We want the volume per atom of RhSn (P2_13) to come to 17.328 Å³, within 0.030 Å³, and ask which pressure achieves this. The answer comes from BEEF-vdW calculations in VASP. We can carry out runs at 0, 1.5, 3 and 4.5 GPa and at no other settings.

We begin at 0 GPa and obtain 17.863 Å³.

So far the value is too high. Physics gives a clear hint here: pressure lowers the volume per atom. Following that hint, we move to 3 GPa and obtain 17.487 Å³.

A linear estimate from the last two runs puts the target near 4.3 GPa. The nearest setting we can use is 4.5 GPa, and it gives 17.318 Å³.

This meets the tolerance, and no further runs are needed.